Which of these 10 films with (11-20) faces reaches an electron affinity of 3.96 eV within 0.04 eV? Running them in turn with PBE in GPAW. Before these runs, all structures were relaxed with PBEsol.

Known from earlier runs: the band gap of each candidate. See the table.

| candidate | crystal structure | film | band gap (eV) |
|---|---|---|---|
| BeCdSeS(11-20) | R3m | 7.7 Å | 2.323 |
| AgBiS2(11-20) | R-3m | 8.3 Å | 1.724 |
| Ga2AsP(11-20) | R3m | 3.9 Å | 1.724 |
| Hg3Te2Se(11-20) | P3m1 | 6.8 Å | 0.777 |
| In3Sb2P(11-20) | P3m1 | 6.7 Å | 0.374 |
| Mg3TeSeS(11-20) | P3m1 | 10.6 Å | 2.209 |
| CaAlCuSb2(11-20) | P3m1 | 4.4 Å | 1.272 |
| GaInAsP(11-20) | R3m | 8.1 Å | 1.232 |
| GeSe(11-20) | R3m | 7.8 Å | 0.751 |
| HfSiC2(11-20) | R3m | 9.8 Å | 0.792 |

For films with (11-20) faces, a larger band gap mostly goes with a smaller electron affinity. That is from earlier results. We use it to pick the next candidate.

1. In3Sb2P(11-20) first. Result: 4.30 eV.
2. The value is too high. With a larger band gap of 0.792 eV, HfSiC2(11-20) is next and gives 2.93 eV.
3. Under target, so smaller band gap next. Candidate GeSe(11-20), band gap 0.751 eV. Result: 3.96 eV.

That matches the target of 3.96 eV. This is the crystal we looked for.